# Screening of crystals that contain lithium for a target band gap

Which of 12 crystals that contain lithium has a band gap of 0.568 eV, within 0.100 eV? The band gap is calculated with PBEsol in GPAW 26.7.0, one candidate at a time. Values of the volume per atom are available for all candidates from earlier calculations. They are set out in the following table.

| candidate | volume per atom (Å³) |
|---|---|
| Li2CdPd (Heusler) | 14.701 |
| Li2InCd (F-43m) | 18.369 |
| LiTaSe3 (R3c) | 21.414 |
| Li2MgSnS4 (Pc) | 22.146 |
| BaLi3GaTe4 (P-43m) | 32.569 |
| Li4PCl (R-3m) | 18.012 |
| Li2AgGe (Heusler) | 14.755 |
| K3Li3AsP (R3m) | 26.863 |
| Li2CuCl3 (P-3m1) | 16.227 |
| Na7LiSe4 (P-43m) | 24.925 |
| Li2Si (R-3m) | 16.637 |
| LiGaS2 (P2_1) | 20.303 |

For crystals that contain lithium, a larger band gap has mostly been found together with a larger volume per atom in earlier results, and candidates are chosen on this basis.

1. A first calculation is made for Na7LiSe4, giving 2.101 eV.
2. Since the result is too high, a smaller volume per atom is required. The candidate Li2Si (16.637 Å³) gives 0.000 eV.
3. A straight line through the last two results puts the target at a volume per atom of about 18.878 Å³. Of the candidates left, Li2InCd comes nearest, at 18.369 Å³. It gives 0.000 eV.
4. Too low a value calls for a larger volume per atom, and LiTaSe3, with 21.414 Å³, is calculated next, yielding 0.544 eV.

LiTaSe3 meets the target with 0.544 eV, after four runs.